The aim is a minimum direct gap of 2.617 eV for Mg3TeSe2 (P3m1), within 0.007 eV, and the setting to vary is the biaxial strain in the (0001) plane. Each run is an HSE06 calculation in VASP. These values rest on structures that had already been relaxed, using PBEsol rather than the present method. For this question I work with the settings -1.5, -0.75, 0, +0.75 and +1.5 % only, because those are the ones at which a run can be done.

Starting at 0 %, I find 2.559 eV. This falls short of the target. To see which way the value moves, I add a run at +0.75 % and get 2.590 eV.

A linear estimate based on the last two runs points to about +1.40 %. At +1.5 %, the nearest available setting, the result is 2.615 eV. The result lies within the tolerance of the target, so I am done after three runs.